Searching among crystals that contain hafnium for a prescribed bulk modulus

To identify, among 13 crystals that contain hafnium, a crystal with a bulk modulus of 48 GPa to within 5 GPa, PET-OMat-S+D3(BJ) calculations in UPET are carried out for one candidate after another. The table below lists the mean nearest-neighbour distance of each candidate, taken from calculations carried out previously.

\begin{tabular}{lrr}
\hline
candidate & structure & mean nearest-neighbour distance (Å) \\
\hline
HfPtS4 & P2/m & 2.441 \\
Hf2AgIrSn2 & R3m & 2.697 \\
HfSeS & P3m1 & 2.582 \\
ZrHfS4 & P-3m1 & 2.547 \\
Hf5Se2S8 & P-3m1 & 2.555 \\
Hf2CN4 & P-3m1 & 1.716 \\
BaHfFe2O6 & R3 & 2.058 \\
HfSn3Se4S4 & Pm & 2.618 \\
Zr3HfSe8 & P-3m1 & 2.676 \\
ZrHf2TiS8 & P2/m & 2.493 \\
HfO2 & P4\_2/nmc & 2.059 \\
ZrHf3SeS7 & Cm & 2.549 \\
ZrHfS4 & C2/m & 2.540 \\
\hline
\end{tabular}

Earlier results for crystals that contain hafnium show that those with a larger mean nearest-neighbour distance mostly have a lower bulk modulus, and this guides the choice of candidate. The calculation for Hf2CN4, the first candidate, yields 176 GPa. To lower the result, a candidate with a larger mean nearest-neighbour distance is needed, and HfPtS4 (2.441 Å) is calculated next, giving 44 GPa. The result agrees with the target of 48 GPa to within the tolerance, so this crystal is the one required.